For Sb2TeSe2 (single layer), the aim is to find the biaxial strain in its plane at which the mean nearest-neighbour distance becomes 2.9908 Å, within 0.0020 Å. This was done with LAK, using VASP 6.6.1. I should say that runs are possible at -1.5, 0, +1.5 and +3 % and at nothing in between.

The first setting tried was 0 %, and it gave 2.9596 Å.
Up to now the value is too low. It is known that stretching a crystal usually moves its atoms apart. Following that, the search moves on to +1.5 %, where the result is 2.9753 Å.
A straight line through the last two runs reaches the target at about +3.0 %. The nearest setting available is +3 %, which gave 2.9911 Å.
This result is close enough to 2.9908 Å, so no further runs are needed. The search took three runs in total.

The table below lists every run from the steps above, in the order they were done.

```
strain (%)  mean nearest-neighbour distance (Å)
0                                        2.9596
1.5                                      2.9753
3                                        2.9911
```